Calculations with Stillinger-Weber in LAMMPS are used to find the biaxial strain in the (0001) plane at which the volume per atom of Zn2SeS (P3m1) comes to 21.0 Å³, to within 0.1 Å³. Calculations are available only at -1.5, 0, +1.5 and +3 %.

A first calculation at 0 % yields 21.4 Å³. Stretching a crystal usually gives it more volume, as is known. As the value so far is too high, the search continues with -1.5 %, which produces 21.0 Å³. The value is thus close enough to the target of 21.0 Å³, and the search concludes.